Which of 14 point defects in crystals that contain indium has a substitution energy of 2.07 eV, within 0.20 eV? We calculate the substitution energy one candidate at a time with PBE in Quantum ESPRESSO 7.5.

From earlier calculations, the candidates have the following distances to the site's neighbours:

```
candidate    crystal structure                      defect  mean distance to neighbours (Å)
In3Sb2P                   P3m1  Sn-doped, cell of 24 atoms                            2.797
AlInCdO4                   R3m  Pb-doped, cell of 28 atoms                            2.226
InBP2                    P-4m2  Ge-doped, cell of 32 atoms                            2.503
AlIn5P6                     Pm  As-doped, cell of 24 atoms                            2.632
CaIn2                 P6_3/mmc  La-doped, cell of 36 atoms                            3.560
Al2GaInO6                   R3  Pb-doped, cell of 40 atoms                            2.334
Sc2InN3                  P-3m1   S-doped, cell of 24 atoms                            2.481
AlGa2In3N6                  Cm   S-doped, cell of 36 atoms                            2.372
Ga3In3As4P2               C222   C-doped, cell of 24 atoms                            2.154
InCu4Au3Sn4               P4mm  Cd-doped, cell of 24 atoms                            2.939
Sc4InN5                   C2/m  Se-doped, cell of 30 atoms                            2.546
AlGaIn2O6                   R3  Si-doped, cell of 40 atoms                            1.859
In4CuAg                   I422  Mg-doped, cell of 24 atoms                            2.936
Ga2InN3                 P6_3mc  Mg-doped, cell of 36 atoms                            2.112
```

For point defects in crystals that contain indium, earlier results link a larger distance to the site's neighbours mostly to a lower substitution energy. This guides the selection.

We start with Ge-doped InBP2, whose substitution energy comes out as -0.13 eV. Since the value lies below the target, we turn to Mg-doped Ga2InN3, whose distance to the site's neighbours is smaller at 2.112 Å. It gives 0.63 eV. The value is too low. Si-doped AlGaIn2O6, with a smaller distance to the site's neighbours (1.859 Å), gives 2.05 eV. This crystal meets the target of 2.07 eV, ending the search after three runs.